Screening crystals of space group I4mm for a target refractive index

To find which of 12 crystals of space group I4mm has a refractive index of 1.91 within 0.05, I calculated the refractive index for one candidate at a time with PBE in VASP. Previous calculations have already provided the band gap of all candidates, as shown here:

| candidate | band gap (eV) |
|---|---|
| BaSrTi2O6 | 1.812 |
| Sr4H4BrCl3 | 4.080 |
| ScBiSO2 | 1.690 |
| ScBiSeO2 | 1.248 |
| HfTiPb2O6 | 2.311 |
| SrTi2PbO6 | 2.068 |
| Sr4H4Br3Cl | 3.939 |
| CaTi2PbO6 | 2.091 |
| SrCaTi2O6 | 2.029 |
| RbKHgO2 | 2.041 |
| BaTi2PbO6 | 2.116 |
| ScBiTeO2 | 0.595 |

Looking at earlier results for crystals of space group I4mm, the ones with a larger band gap mostly show a lower refractive index, so the band gap serves as a guide in the choice. I started with SrCaTi2O6, which gives 2.36. We are above the target, so I chose HfTiPb2O6, which has a larger band gap (2.311 eV). The calculation gives 2.57. With HfTiPb2O6 the value went the wrong way, which shows that the band gap is not the only factor. We are above the target, so I chose Sr4H4Br3Cl, which has a larger band gap (3.939 eV). The calculation gives 1.94. So this crystal is the one, found after three runs.